Which of 15 crystals that contain carbon has a mean nearest-neighbour distance of 2.1904 Å within 0.0070 Å? Candidates are calculated one at a time with PBEsol in Quantum ESPRESSO 7.5.

The candidates and their known mean atomic mass values are as follows.

| candidate | mean atomic mass (u) |
|---|---|
| Ti3C2 (P6_3/mmc) | 33.5 |
| Nb2CrCN2 (Immm) | 46.3 |
| Ta2C (CdI2 type) | 124.6 |
| Ta3AlC4 (Cmmm) | 77.2 |
| Ti4TaC5 (R-3m) | 43.2 |
| Ta2V3C5 (P-6m2) | 57.5 |
| NbSi3Ge2C2 (Amm2) | 43.3 |
| VMoSiC (P3m1) | 46.7 |
| TaSiSnC (Pmn2_1) | 84.9 |
| CrWCN (I-4m2) | 65.5 |
| Zr3SiC4 (P-43m) | 43.7 |
| SiGeC (P3m1) | 37.6 |
| Hf3GeSnC3 (R3m) | 95.4 |
| ZrTi5C2N2 (C2) | 38.3 |
| HfTa3CN3 (Pm-3m) | 96.9 |

Guide for crystals that contain carbon: a higher mean atomic mass mostly means a larger mean nearest-neighbour distance, according to earlier results.

Starting with TaSiSnC, the calculated mean nearest-neighbour distance is 2.1994 Å. The result is above the target, so the next candidate has a lower mean atomic mass: Ta3AlC4, at 77.2 u. It gives 2.1862 Å. This crystal satisfies the requirement, so no further candidates are checked. Total: two runs.